**Finding a target elastic constant C33 among crystals that contain gold**

Question: which of 12 crystals that contain gold has an elastic constant C33 of 148 GPa, within 4 GPa? The elastic constant C33 is calculated with PET-MAD-S 1.6 in UPET 0.3.1, one candidate at a time. Earlier calculations give the volume per atom of each candidate:

| candidate | structure | volume per atom (Å³) |
|---|---|---|
| CuAuSnSb | P3m1 | 21.1 |
| CuAuSnBi | P3m1 | 22.1 |
| InAuSn2 | P-3m1 | 26.4 |
| Cu2AuAsTe4 | P-42m | 28.2 |
| AlAuSe2 | P3m1 | 25.4 |
| In3Au7Sn2Bi3 | P3m1 | 24.5 |
| InCuAgAu | P3m1 | 17.5 |
| Cs2AuSbBr6 | P4/mmm | 36.3 |
| InAgAuSn | P3m1 | 22.9 |
| AgAu3Se2 | R-3m | 20.9 |
| Cu3Ag3Au2 | P4mm | 15.3 |
| AgAuPd2Sn | P3m1 | 19.0 |

Earlier results for crystals that contain gold show a trend. Those with a larger volume per atom mostly have a lower elastic constant C33. This guides the choice. For Cs2AuSbBr6, the first candidate, the calculation gives 22 GPa. Too low. Next comes a crystal with a smaller volume per atom, CuAuSnBi (22.1 Å³). Result: 130 GPa. From the last two results, a straight line gives a volume per atom of about 19.7 Å³. The candidate AgAuPd2Sn, at 19.0 Å³, is nearest. It gives 186 GPa. A straight line through the last two results puts the target at a volume per atom of about 21.1 Å³. Of the candidates left, CuAuSnSb comes nearest, at 21.1 Å³. It gives 147 GPa. The result is within the tolerance. The search ends with this crystal.